## Which of the crystals that contain indium has the wanted minimum direct gap

Search over 8 crystals that contain indium. Target minimum direct gap: 1.0 eV within 0.2 eV. Each candidate is a separate HISS calculation in the unnamed plane-wave code. Before these calculations, the geometries were relaxed with r2SCAN.

Each candidate's mean atomic mass is known in advance:

| candidate | structure | mean atomic mass (u) |
|---|---|---|
| LiInS2 | I-42d | 46.47 |
| AlIn2Sb3 | P3m1 | 103.65 |
| GaInF6 | R-3 | 37.32 |
| ScInO3 | R32 | 41.55 |
| AlIn2P3 | P3m1 | 58.26 |
| Al3InP4 | Amm2 | 39.96 |
| AlIn2As3 | P3m1 | 80.23 |
| Al3InBAs5 | R3m | 58.12 |

For crystals that contain indium, earlier results link mean atomic mass and minimum direct gap. A higher mean atomic mass mostly means a smaller minimum direct gap. The next candidate is chosen on that basis. Starting candidate: LiInS2, with 3.8 eV. Too high. So the next pick has a higher mean atomic mass. AlIn2P3, with 58.26 u, gives 2.4 eV. The result is above the target. AlIn2As3 has a higher mean atomic mass (80.23 u) and is tried next. It gives 1.3 eV. That is too high. Next comes a crystal with a higher mean atomic mass: AlIn2Sb3, at 103.65 u. It gives 1.1 eV. This crystal fits. The search is complete after four runs.